The task was to find which of 13 crystals of three elements has an effective electron mass of 0.467 mₑ, within 0.010 mₑ. The effective electron mass was calculated for one candidate at a time with PBE+D3(BJ) in Quantum ESPRESSO 7.5. Before these calculations, all structures were relaxed with PBE. The minimum direct gap of each candidate was already known from earlier calculations and is listed below.

```
candidate  structure  minimum direct gap (eV)
Al2AsP           R3m                     2.08
NaAlO2          R-3m                     4.77
AlAgO2          R-3m                     1.73
Si2CO6            C2                     6.14
CsSrBr3           P1                     4.40
CsRbCl2       P4/mmm                     4.91
GaBP2            R3m                     1.17
LaClO         P4/nmm                     4.16
MgZn6O7         Imm2                     0.91
MgZnTe2         P3m1                     1.22
CaAs2O6        P-31m                     3.59
Al5P4N          Imm2                     0.61
MgZnF4          Cmmm                     4.89
```

Among crystals of three elements, earlier data showed minimum direct gap and effective electron mass mostly rising together: a larger minimum direct gap usually meant a larger effective electron mass. Candidates were picked accordingly.

AlAgO2 was calculated first. Its effective electron mass came out at 0.274 mₑ. The value was below the target. LaClO followed, with a larger minimum direct gap of 4.16 eV, and yielded 0.887 mₑ. Drawing a straight line through the last two points gave a minimum direct gap of about 2.50 eV. Al2AsP, with 2.08 eV, was nearest among those left and yielded 0.328 mₑ. Too low. The next candidate, CaAs2O6, had a larger minimum direct gap (3.59 eV) and gave 0.463 mₑ. This crystal satisfied the criterion, and the search was closed.